The aim was to find the pressure at which LaYO3 (P3m1) attained a maximum zone-centre phonon frequency without LO shift of 497.50 cm⁻¹ within 0.90 cm⁻¹. Calculations were performed with PBEsol in VASP 6.6.1. Only the settings 0, 1.5, 3 and 6 GPa were available for the calculations.

We started at 0 GPa and obtained 492.30 cm⁻¹. Since the opening run at an outermost setting fell short of the target, the search continued on the one remaining side, with 3 GPa, which yielded 501.58 cm⁻¹.

A straight line through the last two runs reached the target at about 1.7 GPa. The nearest available setting, 1.5 GPa, gave 496.94 cm⁻¹. The result was accordingly accepted as matching the target of 497.50 cm⁻¹, and the search was stopped.